For Si (diamond), the goal is a band gap of 1.003 eV within 0.010 eV, and the thickness of a hydrogen-capped film with (111) faces that gives it is sought through PBEsol calculations in VASP. Runs are possible at 9.4, 12.6, 15.7 and 18.8 Å only, so the answer has to be one of these settings.

The search begins at 18.8 Å, with a result of 0.710 eV.

Starting at the edge of the range produced a result that was too low. The search therefore continues on the one remaining side with 12.6 Å, for which the calculation gives 0.858 eV.

The direction was right, the distance not. At 9.4 Å, further on, the result is 0.999 eV.

Here the target of 1.003 eV is met within the tolerance, after three runs in total.